### Search over strain along [001] under uniaxial stress for a chosen uniaxial stress of Al4Sb2AsP (Cm)

For Al4Sb2AsP (Cm), the strain along [001] under uniaxial stress is varied until the uniaxial stress reaches -1.4 GPa within 0.3 GPa. All runs use PBEsol in VASP. Calculations can be performed at -3, -1.5, +1.5 and +3 % only.

The first run, at +1.5 %, gives 1.4 GPa.

The current value is too high. Since more stretching needs more tensile stress, the next run uses -1.5 %, which gives -1.4 GPa. That lies within the tolerance, which ends the search.